At which biaxial strain in its plane does the density of states near the Fermi level of ReMoS4 (single layer) come to 0.512 states/eV per atom? The tolerance is 0.005 states/eV per atom. To answer this, I ran PW91+SOC calculations in GPAW. A relaxation with PBE was done first. The calculations here use the resulting structures. We were limited to runs at -1.6, -0.8, 0, +0.8 and +1.6 %.

The first calculation is at +0.8 %. The result is 0.580 states/eV per atom. This is too high. One result is not enough to tell which way to change the setting. I therefore tried +1.6 %, which gives 0.591 states/eV per atom. The direction of the last step was wrong. A run on the other side, at 0 %, gives 0.546 states/eV per atom.

The last step went the right way but not far enough. The next run is therefore at −1.6 %, further on. It gives 0.487 states/eV per atom. I drew a straight line through the last two results. It meets the target at about −0.92 %. The nearest setting is −0.8 %, which gives 0.515 states/eV per atom. At −0.8 %, the value is 0.515 states/eV per atom. This counts as a match for 0.512 states/eV per atom. In total, five runs were made.